## Which of the crystals that contain indium has the formation energy we want?

I look among 9 crystals that contain indium for one with a formation energy of -0.346 eV/atom, within 0.050 eV/atom. Each candidate is calculated separately with PET-OMAD-S+D3(BJ) in UPET. Earlier calculations give the mean nearest-neighbour distance for each candidate, as listed here.

| candidate | structure | mean nearest-neighbour distance (Å) |
|---|---|---|
| AlGaInP3 | P3m1 | 2.366 |
| Ga4InAs5 | I-4m2 | 2.449 |
| InAlSb2 | R3m | 2.673 |
| AlGaIn2N4 | R3m | 1.963 |
| In2AsP | R3m | 2.544 |
| Sc2AlInN4 | Cm | 2.137 |
| Al3In5P4N4 | P3m1 | 2.185 |
| InCuTe2 | I-42d | 2.591 |
| Sc3In2N5 | R-3m | 2.243 |

I choose the candidates using a trend from earlier results: among crystals that contain indium, the formation energy is mostly higher where the mean nearest-neighbour distance is larger.

My first calculation is for Sc3In2N5, which gives -1.304 eV/atom.

Since the value is too low, I move to InAlSb2, whose mean nearest-neighbour distance is larger at 2.673 Å. The result is 0.002 eV/atom.

The last two results, joined by a straight line, point to a mean nearest-neighbour distance of about 2.558 Å. I pick In2AsP, the nearest remaining candidate with 2.544 Å, which gives -0.134 eV/atom.

A straight line through the last two results puts the target at a mean nearest-neighbour distance of about 2.343 Å. Of the candidates left, AlGaInP3 comes nearest (2.366 Å), and it gives -0.329 eV/atom.

That fits -0.346 eV/atom within the tolerance, and the search ends after four runs.